# Finding the pressure that gives MgCdS2 (P3m1) the density we want

For MgCdS2 (P3m1), we look for the pressure that brings the density to 4.0 g/cm³, within 0.1 g/cm³. Each run uses LDA in Quantum ESPRESSO. The runs are limited to 0, 2, 4 and 8 GPa, and nothing in between.

Running first at 2 GPa, we get 3.7 g/cm³.

Right now we are too low. Here the physics helps: pressure raises the density. That points us to 8 GPa, which gives 4.0 g/cm³.

Close enough: the result sits within the tolerance, so the search ends here.